### Choosing the share of Ni replaced by Pt for a desired lattice parameter c in FeNi (R-3m)

The aim of this search is to find the share of Ni replaced by Pt at which the lattice parameter c of FeNi (R-3m) reaches 4.36 Å, within 0.01 Å. The question is answered with PET-OMat-S calculations in UPET. For this question, the available settings are 0, 33.3, 66.7 and 100 %. Runs at any setting in between cannot be made.

The search begins at 66.7 %, where the result is 4.57 Å.

The result so far is too high, but with only one point the direction of change is not yet known. A second run at 100 % gives 4.64 Å.

The result moved away from the target rather than towards it. A run on the other side, at 33.3 %, gives 4.49 Å.

The direction of the last step was right, but its size was not sufficient. At 0 %, further along, the calculation gives 4.36 Å.

This is within the tolerance, and the search ends here after four runs.